Question: at which biaxial strain in the (010) plane does the mean nearest-neighbour distance of Ti3TaAl8 (Imm2) reach 2.7259 Å, within 0.0030 Å? Calculations with PET-OMat-S in UPET answer it. The accessible settings are limited to -2, -1, 0, +1 and +2 %.

The search starts at 0 %, which gives 2.7347 Å. So far the value is too high, and stretching a crystal usually moves its atoms apart. Hence the next run uses -2 %. Result: 2.7041 Å. Drawing a straight line through the last two results puts the target near -0.6 %. The run at -1 %, the nearest setting, gives 2.7201 Å. Result: no setting qualifies. The neighbours -1 % and 0 % bracket 2.7259 Å without reaching the tolerance. -1 % is nearer, with 2.7201 Å. On a straight line between them, 2.7259 Å is reached at about -0.6 %.

Summary of all runs, in chronological order:

```
strain (%)  mean nearest-neighbour distance (Å)
0                                        2.7347
-2                                       2.7041
-1                                       2.7201
```